Pressure as a control on the lattice parameter b of Zn3CdTe2Se2 (Pm)

For Zn3CdTe2Se2 (Pm), the question is which pressure yields a lattice parameter b of 4.194 Å within 0.002 Å. Calculations with MACE-MPA-0+D3(BJ), carried out in MACE 0.3.16, provide the answer. No settings other than 0, 0.5, 1 and 1.5 GPa were considered in the runs.

A first calculation at 0 GPa gives a value of 4.223 Å.

The current value is too high, and the physics offers a clear guide here: pressure usually shortens the lattice parameters. Following this, the search turns to 1 GPa, where the value is 4.194 Å. The value falls within the tolerance, and the search stops here, having used two runs.